We look for a crystal with a change in volume per atom of 1.260 %, within 0.100 %, among 13 tin-doped crystals. Each candidate is calculated separately with r2SCAN+D3(BJ), using VASP 6.6.1. Earlier calculations provide the distance to the site's neighbours for every candidate. These values are collected in the following table.

| candidate | crystal structure | defect | mean distance to neighbours (Å) |
|---|---|---|---|
| Sb2Te2Se | R3m | Sn-doped, cell of 35 atoms | 3.0117 |
| Pd3P2S8 | P-3m1 | Sn-doped, cell of 26 atoms | 2.4232 |
| Bi4Se3 | R-3m | Sn-doped, cell of 28 atoms | 2.9935 |
| SbBr3 | R-3 | Sn-doped, cell of 32 atoms | 2.8107 |
| Bi2Sb2Te5Se | Cm | Sn-doped, cell of 30 atoms | 3.1011 |
| BiBr3 | C2/m | Sn-doped, cell of 32 atoms | 2.7924 |
| Ga3InSe3S | P3m1 | Sn-doped, cell of 32 atoms | 2.6628 |
| SiS2 | P2_1/c | Sn-doped, cell of 36 atoms | 2.3963 |
| WMo3Se8 | P-6m2 | Sn-doped, cell of 36 atoms | 2.6997 |
| BiSbTe2Se | Cm | Sn-doped, cell of 30 atoms | 2.9902 |
| InSe | R3m | Sn-doped, cell of 28 atoms | 2.7672 |
| BiI | C2/m | Sn-doped, cell of 24 atoms | 2.9714 |
| SbSI | Pnma | Sn-doped, cell of 24 atoms | 2.6369 |

The search is guided by a trend seen in earlier results for tin-doped crystals, where a larger distance to the site's neighbours mostly comes with a smaller change in volume per atom.

1. For Sn-doped SbSI, the first candidate, the result is 0.279 %.
2. Since the last result is too low, Sn-doped Pd3P2S8 is chosen next for its smaller distance to the site's neighbours of 2.4232 Å. The calculation gives 1.290 %.

After two runs, the target is reached: Sn-doped Pd3P2S8 gives 1.290 %, close enough to 1.260 %.